Search among 11 crystals of four elements for a longitudinal speed of sound of 6.477 km/s, within 0.200 km/s. Method: PET-MAD-S 1.6 in UPET, one candidate per run.

The table below lists the mean nearest-neighbour distance of every candidate, taken from earlier calculations.

| candidate | structure | mean nearest-neighbour distance (Å) |
|---|---|---|
| Be2SiSnSb4 | I-4 | 2.51 |
| TiRuCN | Cm | 2.02 |
| MgZnSnSe4 | I-4 | 2.49 |
| NaScNCl | R3m | 2.39 |
| HfTaNb2N4 | P-6m2 | 2.20 |
| Al2GaBN4 | I-42m | 1.72 |
| SnPbTeS | C2/m | 3.01 |
| ScZr5VTe2 | Amm2 | 2.85 |
| Sc2Al3InN6 | C2/m | 2.15 |
| Ti3NbAl2N2 | P3m1 | 2.27 |
| Mg2Zn2TeSe3 | P3m1 | 2.54 |

For crystals of four elements, earlier results indicate that longitudinal speeds of sound mostly fall as mean nearest-neighbour distances rise. Candidates are chosen accordingly.

The search begins with Ti3NbAl2N2, which gives 7.799 km/s.

A candidate with a larger mean nearest-neighbour distance should bring the value down. The next one is MgZnSnSe4, whose mean nearest-neighbour distance is 2.49 Å, and it gives 3.481 km/s.

A straight line through the last two results puts the target at a mean nearest-neighbour distance of about 2.34 Å. Nearest among those left: NaScNCl (2.39 Å), giving 6.583 km/s.

This is the crystal that was sought. The search ends.